**Tuning the mean nearest-neighbour distance of GaIn3AsP3 (Cm) by share of In replaced by Al**

We searched for the share of In replaced by Al that brought the mean nearest-neighbour distance of GaIn3AsP3 (Cm) to 2.4171 Å, to within 0.0050 Å, using PET-OMat-S calculations in UPET. Only a fixed set of settings was available for the simulations: 0, 33.3, 50, 83.3 and 100 %.

The first run, at 50 %, gave 2.4308 Å.

Too high, and with only one point the direction was unknown. A second run at 0 % gave 2.4980 Å.

Since the last step had gone the wrong way, a run at 83.3 %, on the opposite side, followed. It gave 2.4072 Å.

The target of 2.4171 Å lay between the results for 50 % and 83.3 %, two neighbouring settings, but neither came within the tolerance. The closer of the two was 83.3 %, at 2.4072 Å. A straight line between the two results reached the target at about 69 %.